# Finding a match for a given maximum zone-centre phonon frequency without LO shift in crystals that contain aluminium

This memo tracks a search over 10 crystals that contain aluminium. Target maximum zone-centre phonon frequency without LO shift: 412.48 cm⁻¹, within 20.00 cm⁻¹. Runs use PET-OMAD-S in UPET, one crystal at a time. Earlier runs already give the bulk modulus for all candidates. See the table.

```
candidate   structure  bulk modulus (GPa)
ScAlInN3        P-3m1                 201
AlCuO2       P6_3/mmc                 180
Al2GaInSb4         Pm                  49
YSc3AlN5           Cm                 190
VAlB             Cmcm                 181
Al3In3As5P       P3m1                  62
Ta2Al5Pt       P4/mmm                 145
CaAl2Te4        P-42m                  25
AlInSe2          C2/c                  23
AlIn3Sb4        P-43m                  42
```

In earlier results for crystals that contain aluminium, bulk modulus and maximum zone-centre phonon frequency without LO shift mostly rise together. A higher bulk modulus points to a higher maximum zone-centre phonon frequency without LO shift. The next candidate is picked on that basis.

First candidate: CaAl2Te4. Its maximum zone-centre phonon frequency without LO shift is 356.11 cm⁻¹.

Below target. Next candidate: AlIn3Sb4, whose bulk modulus is higher at 42 GPa. Result: 285.31 cm⁻¹.

The result for AlIn3Sb4 moved away from the target, against the rule of thumb. The bulk modulus does not decide alone. The search continues. As the result is too low, the search moves to a higher bulk modulus and takes Al3In3As5P (62 GPa), which comes out at 418.27 cm⁻¹.

The target was 412.48 cm⁻¹. This crystal meets it, so the search stops.